We search 10 crystals of space group Amm2 for a maximum zone-centre phonon frequency without LO shift of 766.51 cm⁻¹, within 20.00 cm⁻¹. Each candidate needs its own calculation. These use MACE-MPA-0 in MACE 0.3.16.

The table below lists the candidates with their known mean atomic mass.

```
candidate      mean atomic mass (u)
Ta2Nb3C2N3                    70.67
Ba3HfTi2O9                    55.35
Ti3MoCN3                      36.70
CdAu2GeTe4                   136.17
NiPt2Ge2                     118.82
Ca2TiSnO6                     34.27
BaZr2PbO6                     62.30
W2Mo2Si5Ge3                   76.49
Cu4Hg2GeSnSe8                 92.40
TiNiSi4                       36.48
```

Earlier results for crystals of space group Amm2 show a trend. Those with a higher mean atomic mass mostly have a lower maximum zone-centre phonon frequency without LO shift. We use this to choose the next candidate. Cu4Hg2GeSnSe8 is calculated first. Its maximum zone-centre phonon frequency without LO shift is 226.02 cm⁻¹. We are below the target. Next is Ca2TiSnO6, with a lower mean atomic mass of 34.27 u. Its result is 765.12 cm⁻¹. This crystal meets the tolerance. The search ends after two runs.